The aim was to find which of 10 crystals that contain titanium has an elastic constant C33 of 352 GPa, within 10 GPa. Candidates were calculated one after another using PET-OMat-S in UPET.

Previous calculations give the volume per atom of all candidates. They are summarised in the table that follows.

```
candidate,structure,volume per atom (Å³)
ZrHfTiN3,I4mm,11.286
TiNiSi4,R-3m,14.842
Ti3Co3Si2Ge,P-6,13.216
Ti2PtSi2,P4/mbm,14.898
HfTiCu2Ge2,I4mm,15.517
TiCoNiSi6,I4mm,14.247
BaHfTi2O6,R3,12.823
Ti2Ta2VN5,I4mm,10.034
TiMo2N3,P-6m2,9.981
Ti2Si3C5,R3m,11.593
```

Among crystals that contain titanium, a larger volume per atom mostly goes with a lower elastic constant C33, according to earlier results. We use this to guide the search.

We started with TiNiSi4, which gave 236 GPa.

With the result below the target, we turned to Ti3Co3Si2Ge, whose volume per atom of 13.216 Å³ is smaller. It yielded 259 GPa.

The value was too low. The next candidate, Ti2Si3C5, has a smaller volume per atom of 11.593 Å³, and it gave 349 GPa.

It is therefore the crystal that was looked for. The search required three runs.